### Finding the pressure that gives ScTaPb2O6 (P4/mmm) a chosen lattice parameter a

At what pressure does the lattice parameter a of ScTaPb2O6 (P4/mmm) reach 4.0137 Å, to within 0.0050 Å? We answer this with calculations using PBEsol in VASP. The choice is restricted to 0, 4, 8 and 16 GPa, since these are the only settings at which a run can be made.

We begin at 0 GPa and obtain 4.0392 Å. So far the value is too high. Physics gives a clear hint here: pressure usually shortens the lattice parameters. Following that hint, we move to 8 GPa and obtain 3.9864 Å.

A straight line through the last two runs reaches the target at about 3.9 GPa. The nearest setting available is 4 GPa, which gives 4.0117 Å. That is close enough to the target of 4.0137 Å, so we stop.